Here I looked for the strain along [001] under uniaxial stress that gives Nb2V2CN3 (Cm) a volume per atom of 9.677 Å³, allowing a deviation of 0.006 Å³. All runs used PET-OMAD-S in UPET 0.3.1. Keep in mind that we can only run the calculations at -3, -2, -1 and 0 %, so the answer has to be one of those settings.

Starting at −3 %, the value is 9.596 Å³. The current result is too low, and stretching a crystal usually gives it more volume. Putting those two together, the next setting to try was −1 %. It gave 9.677 Å³. This is close enough to the target of 9.677 Å³, and the search ends after two runs.